# Determination of the thickness of a film with (100) faces at which NiRhAs (P4/nmm) attains a specified surface energy

This entry documents a search for the thickness of a film with (100) faces at which NiRhAs (P4/nmm) attains a surface energy of 1.763 J/m² (tolerance 0.004 J/m²), using PBEsol in the unnamed plane-wave code. Calculations are available only at the following settings: 3.6, 5.3, 7.1 and 8.9 Å.

At 7.1 Å, the initial calculation yields 1.773 J/m². Being too high, the result calls for a second run. With no direction known from one run, 8.9 Å is chosen, giving 1.779 J/m². The change went in the wrong direction. The search therefore turns to 3.6 Å, which gives 1.654 J/m². Between 3.6 Å and 7.1 Å the result passes the target. The intermediate setting 5.3 Å is therefore tried, giving 1.763 J/m². The search therefore ends, having required four runs in total.

For reference, every run described above is collected in the table below, in chronological order.

```json
[
  {"thickness (Å)": 7.1, "surface energy (J/m²)": 1.773},
  {"thickness (Å)": 8.9, "surface energy (J/m²)": 1.779},
  {"thickness (Å)": 3.6, "surface energy (J/m²)": 1.654},
  {"thickness (Å)": 5.3, "surface energy (J/m²)": 1.763}
]
```